The task is to find the strain along [001] under uniaxial stress at which SnO2 (rutile) has a band gap of 2.798 eV, to within 0.007 eV. Calculations with HSE06@PBE, performed in GPAW 26.7.0, provide the answer. The crystal structures had been relaxed with PBEsol before these calculations. Only the settings -1, -0.5, 0, +0.5 and +1 % can be used in the calculations.

A first calculation is made at 0 %. The result is 2.724 eV.

This lies below the target. A second run at +0.5 % is needed to establish the direction, and it gives 2.688 eV.

The last two runs suggest, by a linear estimate, a setting of about −1.03 %. The closest one available is −1 %, and it yields 2.795 eV.

Since this is within the tolerance, the search is complete.